This section looks at the mean nearest-neighbour distance of HfVS4 (single layer). We look for the strain along the line at right angles to a shortest lattice vector under uniaxial stress where it equals 2.4388 Å, within 0.0005 Å. All runs use SevenNet-l3i5 in SevenNet. Only the following settings are possible for the runs: -1.6, -0.8, 0, +0.8 and +1.6 %.

We start at 0 %. The result is 2.4366 Å. The value so far is too low. We know that stretching a crystal usually moves its atoms apart. So the next run used +0.8 %. It gave 2.4388 Å. So the target of 2.4388 Å is met within the tolerance. It took two runs.